**A crystal with a wanted formation energy among crystals that contain aluminium**

Suppose a formation energy of -1.385 eV/atom is required, within 0.060 eV/atom. Which of 12 crystals that contain aluminium provides it? We calculate candidates one at a time, using VASP with PBE.

The candidates, with their known mean atomic mass, are:

| candidate | structure | mean atomic mass (u) |
|---|---|---|
| Al3As2P | Cmc2_1 | 43.6 |
| Al6SbAsP4 | Cm | 40.2 |
| YScAlN3 | Pmmm | 33.8 |
| AlInSe3 | R3c | 75.7 |
| AlSb | WC type | 74.4 |
| V8CrAlAu2 | Pmmm | 73.4 |
| Na2Al2SiPb | P4mm | 55.9 |
| Hf2Al3C4 | P6_3/mmc | 54.0 |
| YSc4Al2N7 | I4mm | 30.1 |
| AlCuAg | I4mm | 66.1 |
| La5Al2Co2Sn | Cmcm | 98.5 |
| AlTlNi2 | P4/mmm | 87.2 |

Among crystals that contain aluminium, earlier results show that the formation energy is mostly higher where the mean atomic mass is higher. This rule guides the search.

For AlInSe3, the first candidate, the result is -0.601 eV/atom. To bring the result down, the search picks a crystal with a lower mean atomic mass: Al3As2P (43.6 u). It gives -0.529 eV/atom. Against the rule of thumb, the result for Al3As2P moved away from the target, so mean atomic mass is not all that counts. The search continues. To bring the value down, YSc4Al2N7 is calculated (mean atomic mass 30.1 u, lower): -1.522 eV/atom. The last two results, joined by a straight line, point to a mean atomic mass of about 32.0 u. Nearest among those left is YScAlN3 (33.8 u), which yields -1.399 eV/atom. That result matches the target of -1.385 eV/atom, and the search stops after four runs.